A target volume per atom of 14.06 Å³ for ScRh6Se2C2 (Pm), within 0.02 Å³, is approached by varying the biaxial strain in the (010) plane, with each run computed using PBEsol in GPAW. No settings other than 0, +1, +2 and +3 % were available for the calculations.

At 0 %, a value of 13.98 Å³ is obtained.

Because stretching a crystal usually gives it more volume and the current value was too low, +1 % was chosen for the next run, giving 14.07 Å³.

The target of 14.06 Å³ is thus met within the tolerance, and no further runs were required.

The setting corresponding to exactly 14.06 Å³ is estimated by interpolation at roughly +0.89 %.